Finding a crystal with a target minimum optical phonon frequency among crystals of space group I-42d

To find a minimum optical phonon frequency of 107.6 cm⁻¹, within 3.0 cm⁻¹, among 12 crystals of space group I-42d, I ran PBEsol calculations in VASP 6.6.1 for one candidate after another. The mean nearest-neighbour distance of each candidate is known from earlier calculations and is listed below.

\begin{tabular}{lr}
\hline
candidate & mean nearest-neighbour distance (Å) \\
\hline
AgPN2 & 1.822 \\
Mg2TeS & 2.543 \\
SiS2 & 2.140 \\
AlCuTe2 & 2.574 \\
MgSiAs2 & 2.425 \\
SiTe2 & 2.526 \\
CuBO2 & 1.644 \\
SiO2 & 1.621 \\
Mg2SeS & 2.481 \\
B2TeC & 1.843 \\
SiSe2 & 2.294 \\
Be2TeSe & 2.286 \\
\hline
\end{tabular}

Earlier results for crystals of space group I-42d show that those with a larger mean nearest-neighbour distance mostly have a lower minimum optical phonon frequency, and this is used to guide the choice of candidates.

Starting with SiS2, the result is 115.6 cm⁻¹. That is too high, so the next candidate should have a larger mean nearest-neighbour distance: Be2TeSe, at 2.286 Å. It gave 109.4 cm⁻¹. This crystal is therefore the one that was sought.